## Biaxial strain in the (0001) plane and the minimum direct gap of B6P (R-3m)

Calculations with r2SCAN in GPAW 26.7.0 are used to find the biaxial strain in the (0001) plane at which B6P (R-3m) attains a minimum direct gap of 2.680 eV, to within 0.006 eV. Calculations are available only at the settings -1.2, 0, +1.2 and +2.4 %.

The opening run is made at -1.2 % and gives 2.797 eV. The value from the first run, made at the end of the available range, is too high. The search accordingly moves to the settings that remain on one side, beginning with +1.2 %, which gives 2.704 eV. The direction was correct but the change too small. A run further on, at +2.4 %, yields 2.679 eV. With the result inside the tolerance, the search is complete after three runs.